Which strain along [001] under uniaxial stress brings the Fermi velocity of MgIn2As (Cm) to 7.54 ×10⁵ m/s, within 0.01 ×10⁵ m/s, was established by successive PBEsol calculations with VASP. Only the settings -3, -2, -1 and 0 % can be examined, as the runs are restricted to these values.

The value obtained at -3 %, the starting point, is 7.71 ×10⁵ m/s. With the first run placed at one end of the range of settings and its result too high, the remaining candidates all lay on one side, and the following run, at -2 %, gave 7.65 ×10⁵ m/s. A straight line through the last two results reaches the target at about -0.2 %. The nearest available setting is 0 %, which gives 7.44 ×10⁵ m/s. The straight line connecting the two latest results crosses the target at about -1.0 %, and the nearest available choice, -1 %, gives 7.54 ×10⁵ m/s. This lies within the tolerance, and the search ended there.